The question is at which biaxial strain in the (001) plane the mean nearest-neighbour distance of PbS (rock salt) reaches 2.9323 Å, within 0.0009 Å. This can be answered with calculations using PBEsol in VASP. Of all the settings one might want, only 0, +1, +2 and +3 % can actually be computed.

At 0 % the result is 2.9509 Å. The first run used a setting at one end of the range, and its value came out too high. That leaves only the settings on one side, so the next run uses +2 %. It gives 2.9385 Å. A linear estimate based on the last two runs suggests +3.0 %. The closest setting is +3 %, and the calculation there gives 2.9323 Å. That counts as a match for the target, and the search is finished after three runs.